Here I looked for the biaxial strain in the (001) plane that gives Cs2NaFeF6 (Fm-3m) a mean nearest-neighbour distance of 2.2320 Å, allowing a deviation of 0.0030 Å. All runs used PBEsol in GPAW. Keep in mind that we can only run the calculations at -4.5, -3, -1.5 and 0 %, so the answer has to be one of those settings.

The first run, at -3 %, gives 2.1982 Å. The current result is too low, and stretching a crystal usually moves its atoms apart. Putting those two together, the next setting to try was -1.5 %. It gave 2.2159 Å. A linear estimate from the last two runs suggests -0.1 %. I ran the nearest available setting, 0 %, and got 2.2331 Å. That is within the tolerance, so the search stops here.